We look for a crystal among 11 films with (010) faces with a net spin moment per atom of 0.394 μB, to within 0.090 μB. Each candidate is calculated separately, using PBEsol in the unnamed code. Earlier calculations give the density of states near the Fermi level of each candidate, listed in the table below.

\begin{tabular}{lrrr}
\hline
candidate & crystal structure & film & DOS within 0.2 eV of the Fermi level (states/eV per atom) \\
\hline
CoCu5Pt(010) & Cm & 5.2 Å & 0.678 \\
Fe5Ni(010) & Cmmm & 5.9 Å & 0.974 \\
TaCrN2(010) & Cm & 4.1 Å & 0.698 \\
Ti3CrCN3(010) & Cm & 4.5 Å & 0.538 \\
MnFe2Co2(010) & Imm2 & 3.5 Å & 1.269 \\
Nb2VWO8(010) & Cmm2 & 3.4 Å & 0.364 \\
GdY5(010) & Amm2 & 3.6 Å & 2.884 \\
ZrVSe4(010) & Pc & 19.0 Å & 0.379 \\
CrW2MoN4(010) & Cm & 4.2 Å & 0.635 \\
Fe3NiSi2(010) & Amm2 & 3.9 Å & 0.654 \\
Mn2CoNiP2(010) & P2\_1/m & 3.4 Å & 0.715 \\
\hline
\end{tabular}

Earlier results for films with (010) faces show that those with a higher density of states near the Fermi level mostly have a larger net spin moment per atom. This guides which candidate to try next.

1. We start with Nb2VWO8(010), which gives 0.163 μB.
2. The target lies above this result, so the search continues with Ti3CrCN3(010), which has a higher density of states near the Fermi level of 0.538 states/eV per atom. It yields 0.046 μB.
3. Against the rule of thumb, Ti3CrCN3(010) takes us further from the target. Clearly other factors matter besides the density of states near the Fermi level, so the search continues. Since the value is too low, we pick Mn2CoNiP2(010), whose density of states near the Fermi level is higher at 0.715 states/eV per atom. The calculation gives 1.192 μB.
4. Fitting a straight line to the last two results places the target at a density of states near the Fermi level of about 0.592 states/eV per atom. CrW2MoN4(010), at 0.635 states/eV per atom, is the closest of those left, and its result is 0.115 μB.
5. Since the value is too low, we pick TaCrN2(010), whose density of states near the Fermi level is higher at 0.698 states/eV per atom. The calculation gives 0.440 μB.

The result for TaCrN2(010), 0.440 μB, lies within the tolerance, so we stop here. It took five runs to reach 0.394 μB.